## Finding the biaxial strain in the (010) plane that gives BaGa2As2 (P2_1/c) the wanted density

At which biaxial strain in the (010) plane does the density of BaGa2As2 (P2_1/c) come to 5.81 g/cm³, within 0.02 g/cm³? We answer this with PBEsol calculations in GPAW 26.7.0. The workflow supports runs at -4.5, -3, -1.5 and 0 % and at no other settings.

To begin with, we calculate at 0 % and get 5.59 g/cm³. The value so far is too low. Since stretching a crystal usually lowers its density, the next setting to try is -3 %, which gave 5.80 g/cm³. This is close enough to the target of 5.81 g/cm³, and the search ends after two runs.